### Search over pressure for a target basal-plane lattice thermal conductivity at 300 K of ZnSiN2 (R-3m)

Target: basal-plane lattice thermal conductivity at 300 K of ZnSiN2 (R-3m) equal to 19.1 W/(m K) (tolerance 0.2 W/(m K)). Varied: pressure. Method: PET-OMat-S+D3(BJ), UPET 0.3.1. No runs are provided outside the set 0, 2, 4, 6 and 8 GPa.

A first calculation at 0 GPa gives 15.7 W/(m K). The search started at an end of the setting range. That run gave a value below the target, so the remaining candidates all lie on one side of it. 2 GPa is next and gives 17.0 W/(m K). The last two runs, joined by a straight line, give an estimate of 5.2 GPa. At 6 GPa, the nearest setting available, the result is 19.2 W/(m K). This is within the tolerance, and the search ends.